We seek the biaxial strain in the (001) plane for which the calculated minimum direct gap of WMoO6 (P4cc) equals 1.33 eV within 0.01 eV. All runs use r2SCAN in VASP. Calculations are available only at the following settings: -2.25, -1.5, -0.75 and 0 %.

At 0 %, the starting point, the result is 1.19 eV. Since the first run sat at the end of the available range and fell short of the target, the remaining candidates all lie on one side. -1.5 % is taken next and yields 1.29 eV. A straight line through the last two runs reaches the target at about -2.10 %. The nearest available setting is -2.25 %, which gives 1.33 eV. The target is reached at -2.25 %, with 1.33 eV, after three runs in total.